In this exercise, we look for the share of Al replaced by Ga at which AlP (zinc blende) has a volume per atom of 20.485 Å³, to within 0.020 Å³. The calculations use PBEsol in VASP. The available runs cover 0, 25, 50, 75 and 100 %, and no other settings.

The calculation at 25 % comes out at 20.386 Å³.

We are below the target. To find out which direction helps, we run at 0 % as well, which gives 20.473 Å³.

We are within the tolerance now, so the search stops here after two runs.